**Selection of tin vacancies by defect formation energy**

Among 14 tin vacancies, one is sought whose defect formation energy lies within 0.30 eV of 5.28 eV. Candidates are calculated one after the other, using PET-OMat-S+D3(BJ) in UPET 0.3.1. The table lists the maximum shift of a host atom of each candidate, taken from earlier calculations.

```
candidate	crystal structure	defect	max. shift of a host atom (Å)
Mg2SiSnN4	I-4	Sn vacancy, cell of 31 atoms	0.21
Sn3Se4S2	P3m1	Sn vacancy (site 3 of 3), cell of 35 atoms	1.55
Pt2Sn2SeS7	P3m1	Sn vacancy (next to 6 S), cell of 35 atoms	0.52
Sn3SeS5	P3m1	Sn vacancy (site 1 of 3), cell of 35 atoms	1.21
Si2SnC3	Cm	Sn vacancy (site 2 of 2), cell of 23 atoms	0.19
HfSn3O8	C222	Sn vacancy (site 2 of 2), cell of 35 atoms	0.44
NaSnSb	P6_3mc	Sn vacancy, cell of 23 atoms	0.61
Cu2ZnSnS4	I-42m	Sn vacancy, cell of 31 atoms	0.23
Ba3ZrSn2O9	P-3m1	Sn vacancy, cell of 44 atoms	0.21
SiSnC2	P3m1	Sn vacancy (site 2 of 2), cell of 31 atoms	0.08
ZrHfSnSe6	P3m1	Sn vacancy, cell of 35 atoms	0.08
PtSnS4	P2/m	Sn vacancy, cell of 23 atoms	0.56
SiGe3Sn2N8	R3m	Sn vacancy (6-fold site), cell of 27 atoms	0.12
ZrSn2S6	C2/m	Sn vacancy, cell of 26 atoms	1.26
```

The choice is guided by earlier results for tin vacancies. In these, a larger maximum shift of a host atom mostly comes with a lower defect formation energy. The first candidate is the Sn vacancy in NaSnSb. Its defect formation energy comes out at 1.32 eV. This is too low. A crystal with a smaller maximum shift of a host atom is next: the Sn vacancy in SiSnC2, with 0.08 Å. It gives 5.74 eV. Linear estimate from the last two results: maximum shift of a host atom of about 0.14 Å. Nearest remaining candidate: the Sn vacancy in SiGe3Sn2N8, at 0.12 Å. Result: 6.91 eV. The result for the Sn vacancy in SiGe3Sn2N8 moved away from the target, against the rule of thumb. The maximum shift of a host atom is not all that counts. To bring the value down, the next candidate has a larger maximum shift of a host atom: the Sn vacancy in HfSn3O8 (0.44 Å). The result is 11.83 eV. The run for the Sn vacancy in HfSn3O8 went the wrong way. The maximum shift of a host atom evidently does not settle the outcome by itself. Since the result is above the target, a crystal with a larger maximum shift of a host atom comes next. The Sn vacancy in PtSnS4, at 0.56 Å, gives 4.52 eV. A linear estimate from the last two results gives a maximum shift of a host atom of about 0.55 Å. The closest remaining candidate is the Sn vacancy in Pt2Sn2SeS7, at 0.52 Å. The result is 5.02 eV. The search ends with this crystal, after six runs. Its result is within the tolerance.